**Sifting through crystals of space group P6/mmm that contain molybdenum for a given density**

Among 11 crystals of space group P6/mmm that contain molybdenum, the aim is one with a density of 5.34 g/cm³, give or take 0.30 g/cm³. The density is calculated with PBE in VASP for one candidate after another.

For every candidate, the mean atomic mass is known in advance, as follows.

<table>
<tr><th>candidate</th><th>mean atomic mass (u)</th></tr>
<tr><td>NaMoH4</td><td>20</td></tr>
<tr><td>Mo3Si4</td><td>57</td></tr>
<tr><td>PtMo2</td><td>129</td></tr>
<tr><td>Sc2Mo</td><td>62</td></tr>
<tr><td>MoH8</td><td>12</td></tr>
<tr><td>MoTeS4</td><td>59</td></tr>
<tr><td>LiZr2Mo</td><td>71</td></tr>
<tr><td>MoGe</td><td>84</td></tr>
<tr><td>Co2Mo</td><td>71</td></tr>
<tr><td>GaMo2</td><td>87</td></tr>
<tr><td>Na6Cd2Mo</td><td>51</td></tr>
</table>

Among crystals of space group P6/mmm that contain molybdenum, a higher mean atomic mass has mostly gone together with a higher density in earlier results, and that pattern guides the search.

The first candidate is LiZr2Mo, and its density comes out as 5.93 g/cm³. Too high, then. Next is Sc2Mo, whose mean atomic mass of 62 u is lower, and it yields 5.26 g/cm³. This is the crystal the search was looking for, found after two runs.